We want to know at what share of S replaced by Te the volume per atom of MgCd2S3 (Imm2) comes to 25.57 Å³, give or take 0.60 Å³. To find out, we run PET-MAD-S 1.6 in UPET 0.3.1. The settings we are able to run are 0, 33.3, 66.7, 83.3 and 100 %, and no others.

At 0 %, our first calculation gives 24.40 Å³.

The first run used the setting at one end of the range, and its result was too low. That leaves only the settings on one side, so the next run uses 33.3 %, which gives 27.39 Å³. No available setting hits the target. The settings 0 % and 33.3 % are neighbours, and 25.57 Å³ falls between their results without either coming close enough. The best we have is 0 %, which gives 24.40 Å³. Interpolating linearly between them, the target would be reached at about 13 %.